The question is at which pressure the minimum optical phonon frequency of Mg (hcp) reaches 159 cm⁻¹, within 2 cm⁻¹. Calculations with SCAN in VASP answer it. The permitted settings are 0, 2, 4 and 8 GPa. Runs at other settings are not possible.

A first calculation at 0 GPa yields 129 cm⁻¹. The first setting tried was the outermost one available. The value it produced was too low. Only one direction is left open. The next run uses 4 GPa and returns 144 cm⁻¹. A straight line through the two latest points reaches the target at roughly 8.0 GPa. The setting 8 GPa comes closest. The run there gives 159 cm⁻¹. The tolerance is met. The search is complete after three runs.